### Screening films with (010) faces that contain arsenic for a target ionisation energy

Question: which of 8 films with (010) faces that contain arsenic has an ionisation energy of 2.820 eV, within 0.020 eV? The ionisation energy is calculated with PBE in Quantum ESPRESSO, one candidate at a time.

Each candidate's mean nearest-neighbour distance, taken from earlier calculations:

\begin{tabular}{lrrr}
\hline
candidate & crystal structure & film & mean nearest-neighbour distance (Å) \\
\hline
Al2InAsP2(010) & – & 12 Å, As at the surface & 2.41 \\
Ta2AsP(010) & Imm2 & 3.4 Å & 2.46 \\
CuAsS(010) & Pnma & 5.7 Å & 2.22 \\
Al2Ga2InAs5(010) & Cm & 6.2 Å & 2.49 \\
Ga5AsP4(010) & Cm & 5.9 Å & 2.38 \\
In4SbAsP2(010) & Cm & 4.4 Å & 2.58 \\
GaInAsP(010) & Pmc2\_1 & 7.2 Å & 2.50 \\
Ba3Cd2As4(010) & C2/m & 4.7 Å & 2.80 \\
\hline
\end{tabular}

Earlier results for films with (010) faces that contain arsenic show that a larger mean nearest-neighbour distance mostly goes with a lower ionisation energy, which guides the choice.

1. The search starts with GaInAsP(010), which gives 4.864 eV.
2. This is too high. The next candidate should have a larger mean nearest-neighbour distance. Ba3Cd2As4(010), at 2.80 Å, gives 2.826 eV.

This crystal fits the target, so the search stops here.